# Search over strain along [100] under uniaxial stress for a target uniaxial stress in Ti4Ni4Si3Ge (Pm)

For Ti4Ni4Si3Ge (Pm), the strain along [100] under uniaxial stress is adjusted until the uniaxial stress comes to 0.993 GPa, within 0.200 GPa. The uniaxial stress is calculated with PBEsol in VASP 6.6.1. Runs are available only at -1, -0.5, +0.5 and +1 %.

The search starts at -1 %. The result is -2.281 GPa.
So far the result is too low. Because more stretching needs more tensile stress, the search moved to -0.5 %. That run gave -1.136 GPa.
The last two runs, joined by a straight line, point to about +0.43 %. The next run is at +0.5 %, the nearest setting. It gives 1.124 GPa.
This is within the tolerance of the target, so the search stops.

Below is a table of all runs from this description, listed in order of execution.

```json
[
  {"strain (%)": -1, "uniaxial stress (GPa)": -2.281},
  {"strain (%)": -0.5, "uniaxial stress (GPa)": -1.136},
  {"strain (%)": 0.5, "uniaxial stress (GPa)": 1.124}
]
```